The question for RuWMoO9 (P4mm) is at which biaxial strain in the (110) plane its density reaches 5.35 g/cm³, within 0.01 g/cm³. I am answering it with PBEsol calculations in VASP 6.6.1. I can only run calculations at the following settings: -1, 0, +1 and +2 %.

My first calculation was at 0 %. The result is 5.41 g/cm³. The value so far was too high. Since stretching a crystal usually lowers its density, I moved to +1 %, on the side this points to, and obtained 5.35 g/cm³. With that, the target of 5.35 g/cm³ is met within the tolerance, after two runs in total.